Goal: a band gap of 2.54 eV, to within 0.20 eV. The candidates are 13 crystals of three elements. G0W0@PBEsol calculations in VASP are run for one at a time. The structures were relaxed beforehand with r2SCAN, a different method.

The mean atomic mass of each candidate is already known:

| candidate | mean atomic mass (u) |
|---|---|
| YNbO4 (Cmmm) | 41.0 |
| SiGeO4 (Cmmm) | 27.5 |
| ScGa3O6 (R3) | 35.0 |
| TiWO5 (I4mm) | 44.5 |
| ScAlO3 (cubic perovskite) | 24.0 |
| NaNbO3 (R3m) | 32.8 |
| KTaO3 (cubic perovskite) | 53.6 |
| LaNbO4 (P-4m2) | 49.3 |
| ZrHfO4 (Pmmn) | 55.6 |
| GaAlAs2 (R3m) | 61.6 |
| TiSiO4 (Cmmm) | 23.3 |
| TaIrSn (half-Heusler) | 164.0 |
| ZrSnS4 (P-4m2) | 56.4 |

Earlier results for crystals of three elements show a trend. Those with a higher mean atomic mass mostly have a smaller band gap. This guides the choice.

The search begins with SiGeO4. It gives 5.73 eV. Too high. We move to a higher mean atomic mass and pick ZrSnS4 (56.4 u). The result is 1.79 eV. Linear estimate: mean atomic mass near 50.9 u. Of the remaining crystals, LaNbO4 is closest (49.3 u). The calculation gives 2.57 eV. The result matches 2.54 eV within the tolerance. The search among the crystals stops here.